Among 11 crystals that contain silicon, we look for one that reaches an effective hole mass of 2.62 mₑ, within 0.08 mₑ, calculating each candidate with PBEsol in VASP 6.6.1.

The table below lists the minimum direct gap of every candidate, taken from earlier calculations.

```
candidate          minimum direct gap (eV)
LaY3Si6N8O6 (Cm)                       3.3
Si2As2O (Cmc2_1)                       1.2
ScInSiSnO7 (P1)                        2.9
LiCdAgSiSe4 (I-4)                      1.2
Si4SnC5 (I-4)                          2.1
ZrSi5N8 (R-3m)                         1.5
Li4SiO4 (Cmcm)                         5.3
Cd4Si2GeSnN8 (P1)                      1.1
HfSi3O8 (Immm)                         3.5
Zr3Si2O10 (C2/m)                       2.9
LuYSi2O7 (C2/c)                        4.7
```

Earlier results for crystals that contain silicon show that those with a larger minimum direct gap mostly have a larger effective hole mass, and this guides the choice of the next candidate.

1. Starting with Zr3Si2O10, we find an effective hole mass of 1.48 mₑ.
2. Too low, so we pick a crystal with a larger minimum direct gap, namely LuYSi2O7 at 4.7 eV. It yields 2.59 mₑ.

This value meets the target of 2.62 mₑ, so the search has found its crystal.